In this example we search among 11 crystals of four elements. The goal is a Young's modulus of 181 GPa, within 6 GPa. We run SevenNet-l3i5 calculations in SevenNet, one candidate after another.

For each candidate, the volume per atom has been calculated before. These values are collected below.

| candidate | structure | volume per atom (Å³) |
|---|---|---|
| Si2Ge3SnN8 | Pm | 12.6 |
| BaZr2PbO6 | Amm2 | 15.3 |
| BeCd2Se2S | I-4m2 | 24.2 |
| Ti2TaNb2N5 | C2/m | 10.4 |
| Sr2MnSnO6 | P-3m1 | 14.7 |
| GaHgSbS | R3m | 28.6 |
| TiNbVSi6 | P2 | 14.0 |
| DyLuPt2Bi2 | P-4m2 | 25.2 |
| NdCoNi2B4 | Pm | 10.6 |
| Al3Ga3PN5 | P1 | 12.4 |
| Sc4AlGa3O12 | R3 | 10.8 |

Earlier results for crystals of four elements show a trend. Those with a larger volume per atom mostly have a lower Young's modulus. We use this to guide our choice.

Our first choice is Sr2MnSnO6. For it we obtain 49 GPa.

The target is higher than this. We move to a crystal with a smaller volume per atom. That is Ti2TaNb2N5, at 10.4 Å³. The result is 263 GPa.

By a straight line through the last two points, the target lies near 12.0 Å³ in volume per atom. Al3Ga3PN5 (12.4 Å³) is nearest and gives 185 GPa.

This crystal is the one we wanted. The search ends after three runs.